## Selection of a crystal from crystals of four elements by its Young's modulus

A crystal with a Young's modulus of 192.1 GPa, to within 6.0 GPa, is to be found among 15 crystals of four elements. Each candidate is calculated in turn with SevenNet-0 in SevenNet. Listed below, for each candidate, is the formation energy as obtained in earlier calculations.

```
candidate   structure  formation energy (eV/atom)
CaHgSO         P6_3mc                      −1.405
Si10GeSn4C         Cm                       0.217
YSc2AlO6          R-3                      −3.325
Zr2SiSnO8       I-4m2                      −2.681
TiNbInC        P6_3mc                      −0.623
Mg2HfSiO6          R3                      −2.921
TiAlCoIr         P4mm                      −0.771
Na2LiSbO4       P-6m2                      −1.360
Hf2Te2SeS        C2/m                      −1.126
LaYSc2O6       Pmn2_1                      −3.572
HfNbIr2O8        C2/m                      −1.891
Ca2Eu2As2O     I4/mmm                      −1.760
ThRbCuS3         Cmcm                      −1.479
TiSiN2O            Cm                      −1.751
Al3CoNiPt        P4mm                      −0.758
```

Among crystals of four elements, a higher formation energy has mostly been found together with a lower Young's modulus in earlier results, and the selection was guided accordingly. First, Si10GeSn4C is calculated, giving a Young's modulus of 61.7 GPa. A crystal with a lower formation energy is required, as the last value is too low. HfNbIr2O8, whose formation energy is −1.891 eV/atom, yields 170.9 GPa. A straight line through the last two results puts the target at a formation energy of about −2.300 eV/atom. Of the remaining candidates, Zr2SiSnO8 comes closest (−2.681 eV/atom), and it gives 162.3 GPa. With Zr2SiSnO8, the search moves away from the target, contrary to the rule of thumb. The formation energy is therefore not decisive on its own. The search is continued. With the result too low, YSc2AlO6 is taken next, as its formation energy of −3.325 eV/atom is lower. It gives 193.7 GPa. The target of 192.1 GPa is matched within the tolerance by this crystal, and the search was closed after four runs.